**Looking through crystals that contain cadmium for a given effective electron mass**

Among 8 crystals that contain cadmium, I searched for one with an effective electron mass of 0.193 mₑ, within 0.005 mₑ. The calculations used PBE+D3(BJ) in GPAW, one candidate per run. Before these calculations, the structures were relaxed with r2SCAN.

From earlier calculations we have the band gap for each candidate:

```
candidate     structure  band gap (eV)
Mg3Zn3Cd2Te8       Cmm2           1.42
ZnCd6HgSe8           P1           0.44
Mg3Zn3Cd2Se8       Cmm2           1.48
Cd4TeSe2S            Cm           0.34
Mg3Zn3Cd2S8        Cmm2           2.18
CaMg2CdSe4           Cm           1.96
ZnCdSi2O6            R3           2.94
CdSnO3             Pnma           0.97
```

Earlier results tell us something about crystals that contain cadmium. When the band gap is larger, the effective electron mass is mostly larger too. I relied on that. I started with ZnCdSi2O6, which gives 0.310 mₑ. That is too high. So the next candidate has a smaller band gap: Mg3Zn3Cd2Se8, at 1.48 eV. It gives 0.126 mₑ. A straight line through the last two results puts the target at a band gap of about 2.01 eV. CaMg2CdSe4 comes nearest among those left, at 1.96 eV. It gives 0.195 mₑ. That settles it, after three runs in total.